For Hf2Sn2SeS7 (Cm), the question is which biaxial strain in the (001) plane gives a mean nearest-neighbour distance of 2.5778 Å, with a tolerance of 0.0009 Å. The runs use SevenNet-0 in SevenNet 0.13.0. Calculations are available only at -2, -1, 0, +1 and +2 %.

The calculation at 0 %, the first in the series, gives 2.5744 Å.

The value found up to this point is too low. Stretching a crystal usually moves its atoms apart, so the search moves to +2 %, where the result is 2.5825 Å.

By a linear estimate from the last two runs, the target lies at about +0.8 %. The closest setting that can be used is +1 %, and it gives 2.5784 Å.

That is close enough to the target of 2.5778 Å, and the search stops here.